We want the strain normal to the plane of SrCu2O2 (I4_1/amd) to be 2.99 %, within 0.30 %, and vary the biaxial strain in the (110) plane to get there. The calculations use PBE in VASP. Possible runs are restricted to the settings -2, -1, +1 and +2 %.

A first calculation at +2 % gives -2.49 %. Current value: too low. Because a crystal that is stretched in a plane usually gets thinner across it, the search moves toward -1 %. Result: 1.36 %. The linear estimate from the last two runs is about -2.3 %. The nearest setting that can be used is -2 %. It gives 2.86 %. This is within the tolerance, so the search stops here.